For Ga3AlAs4 (Cm), the in-plane stress depends on the biaxial strain in the (001) plane. Runs with PBEsol in the unnamed code find the biaxial strain in the (001) plane that gives −1.384 GPa, within 0.100 GPa. The available settings are -1, -0.5, +0.5 and +1 %. No other setting can be run.

The search starts at −0.5 %. The result is −0.667 GPa. The value so far is too high. Since more stretching needs more tensile stress, the next setting is −1 %. It gives −1.353 GPa. The target −1.384 GPa is met within the tolerance. The search ends here.